We have 8 films with (100) faces that contain aluminium. We want one with a work function of 4.22 eV, give or take 0.03 eV. Each candidate is calculated separately with PBE in GPAW 26.7.0. The table below lists the mean nearest-neighbour distance for each candidate. These values come from earlier calculations.

```
candidate,crystal structure,film,mean nearest-neighbour distance (Å)
AlGa(100),Aem2,9.1 Å,2.61
Al5Co2(100),C2/m,12.6 Å,2.54
Al2NiPt(100),Pmn2_1,4.1 Å,2.49
TiAl2(100),Cmmm,7.9 Å,2.76
MnAlGe(100),–,"10 Å, Mn at the surface",2.51
SrAl4(100),I4/mmm,4.5 Å,2.83
BaAl2Pb2(100),–,"9 Å, Pb at the surface",2.91
ZnAl2Ni(100),P2_1/m,12.4 Å,2.49
```

Earlier results for films with (100) faces that contain aluminium show a trend. Those with a larger mean nearest-neighbour distance mostly have a smaller work function. We use this to guide the choice.

We start with Al5Co2(100). The result is 4.31 eV.

Too high. We move to TiAl2(100), whose mean nearest-neighbour distance is larger at 2.76 Å. That gives 4.21 eV.

That result falls inside the tolerance. The search ends here with this crystal, after two runs.